For C (diamond), we look for the share of C replaced by Ge at which the mean nearest-neighbour distance comes to 2.11 Å within 0.04 Å. All runs use PBE and are done in GPAW. Runs can be done at 0, 12.5, 50, 75 and 100 %, but not at any setting in between or beyond.

We start at 75 % and get 2.19 Å. We are above the target, and with only one run we cannot say which way to go. Trying 100 % gives 2.50 Å. This took us further from the target, so we switch sides and run at 50 %. The result is 2.00 Å. The search ends without a match. The neighbouring settings 50 % and 75 % give results on either side of 2.11 Å, and neither falls within the tolerance. Closest is 75 %, at 2.19 Å. Drawing a straight line between them puts the target at roughly 64 %.